At which biaxial strain in the (0001) plane does the density of NaSbO3 (R-3) reach 4.89 g/cm³? A deviation of 0.01 g/cm³ is allowed. The runs use r2SCAN in VASP. The settings at which a calculation may be performed are restricted to -1, -0.5, 0, +0.5 and +1 %.

A first calculation at 0 % gives 4.96 g/cm³. So far the result was too high. It is known that stretching a crystal usually lowers its density. That pointed to +0.5 % as the next setting. The run gave 4.92 g/cm³. The last two runs give a straight line. That line hits the target at roughly +0.88 %. So the next run is at +1 %. It yields 4.89 g/cm³. This is within the tolerance. The search ends here.